Which of 13 crystals of space group Cmc2_1 has a minimum optical phonon frequency of 31.5 cm⁻¹, within 3.0 cm⁻¹? The minimum optical phonon frequency is calculated for one candidate at a time, with PET-OMat-S+D3(BJ) in UPET.

The following table gives the known mean atomic mass of each candidate.

```json
[
  {"candidate": "GaIn2Sb3", "mean atomic mass (u)": 110.8},
  {"candidate": "In3BN4", "mean atomic mass (u)": 51.4},
  {"candidate": "GaInS3", "mean atomic mass (u)": 56.1},
  {"candidate": "Zn2CdO3", "mean atomic mass (u)": 48.5},
  {"candidate": "In2Se3", "mean atomic mass (u)": 93.3},
  {"candidate": "ScIn2N3", "mean atomic mass (u)": 52.8},
  {"candidate": "ScHS2", "mean atomic mass (u)": 27.5},
  {"candidate": "In2O3", "mean atomic mass (u)": 55.5},
  {"candidate": "In2BN3", "mean atomic mass (u)": 47.1},
  {"candidate": "In2S3", "mean atomic mass (u)": 65.2},
  {"candidate": "GaIn2P3", "mean atomic mass (u)": 65.4},
  {"candidate": "In2Te3", "mean atomic mass (u)": 122.5},
  {"candidate": "Li2GeO3", "mean atomic mass (u)": 22.4}
]
```

A trend known from earlier results for crystals of space group Cmc2_1 was used: a higher mean atomic mass mostly goes with a lower minimum optical phonon frequency.

The first candidate is Zn2CdO3, and its minimum optical phonon frequency comes out as 71.5 cm⁻¹.

Since the value is too high, a candidate with a higher mean atomic mass is chosen. In2Se3 (93.3 u) gives 30.6 cm⁻¹.

The target of 31.5 cm⁻¹ is matched within the tolerance by this crystal, and the search was closed after two runs.